Calculations with PBE in VASP are used to find at which thickness of a film with (100) faces the surface energy of Al3AsN2 (Imm2) comes to 0.902 J/m², within 0.009 J/m². Calculations can be done at 4.9, 6.6, 8.2 and 9.9 Å only.

We start at 4.9 Å. The result is 1.117 J/m². The starting setting was at the edge of the range, and its value is too high. So the search can only move one way. Next is 8.2 Å, with a result of 0.880 J/m².

Next is 6.6 Å, which lies between 4.9 Å and 8.2 Å, where the target is bracketed. It gives 0.902 J/m². This lies within the tolerance. The search stops here, after three runs.